We want to find the strain along [1-100] under uniaxial stress at which Cd2TeSe (P3m1) has a volume per atom of 30.78 Å³, to within 0.01 Å³. The calculations are done with PBEsol in GPAW 26.7.0. No settings other than -3, -2, -1 and 0 % can be used for a run.

The starting point is 0 %, with a result of 30.88 Å³. Known from physics: stretching a crystal usually gives it more volume. With the current value too high, the search moves to -2 % and obtains 30.69 Å³.

A straight line through the two latest points gives about -1.1 %. We run the nearest available setting, -1 %, and get 30.78 Å³. This lies within the tolerance around the target of 30.78 Å³, so the search ends after three runs.